# Selecting from cadmium-doped crystals by substitution energy

We search 15 cadmium-doped crystals for one with a substitution energy of 1.0 eV to within 0.2 eV. Candidates are calculated one after another using r2SCAN in the unnamed code. The distance to the site's neighbours of each candidate is known from earlier calculations and is listed in the following table.

```
candidate,crystal structure,defect,mean distance to neighbours (Å)
NbN,WC type,"Cd-doped, cell of 36 atoms",2.3764
TiTaAl2,P2/m,"Cd-doped, cell of 36 atoms",2.9321
ScTlS2,P6_3/mmc,"Cd-doped, +1% biaxial strain in the (0001) plane, cell of 32 atoms",2.6781
Al4Ga4As5P3,Pm,"Cd-doped, cell of 32 atoms",2.5544
NbAu3Te4,P-43m,"Cd-doped, cell of 32 atoms",2.7972
ZnCu2GeTe4,I-4,"Cd-doped, cell of 32 atoms",2.7871
Al2GaP3,P3m1,"Cd-doped, cell of 24 atoms",2.5189
CaYMg4,F-43m,"Cd-doped, cell of 24 atoms",3.0144
LiAuS,Fddd,"Cd-doped, cell of 24 atoms",2.7734
Y2O3,P-3m1,"Cd-doped, cell of 45 atoms",2.5302
MgIn7,Fm-3m,"Cd-doped, cell of 32 atoms",3.3175
Ga4In2Sb3P3,Pmm2,"Cd-doped, cell of 24 atoms",2.7056
CuInS2,P-4m2,"Cd-doped, cell of 32 atoms",2.5244
ZnAg2SiO4,Pc,"Cd-doped, cell of 32 atoms",2.1594
TiSi,Pnma,"Cd-doped, cell of 32 atoms",2.6899
```

Earlier results for cadmium-doped crystals show a tendency for the substitution energy to be lower when the distance to the site's neighbours is larger. This is used to guide the selection.

A first calculation for Cd-doped LiAuS yields 2.8 eV. The result lies above the target. Moving to a larger distance to the site's neighbours, we calculate Cd-doped CaYMg4 (distance to the site's neighbours 3.0144 Å) and find -0.5 eV. The last two results define a straight line that reaches the target at a distance to the site's neighbours of about 2.9049 Å. The nearest candidate still available is Cd-doped TiTaAl2, with 2.9321 Å, and its result is 1.0 eV. This crystal matches the target of 1.0 eV within the tolerance and is the one that was looked for.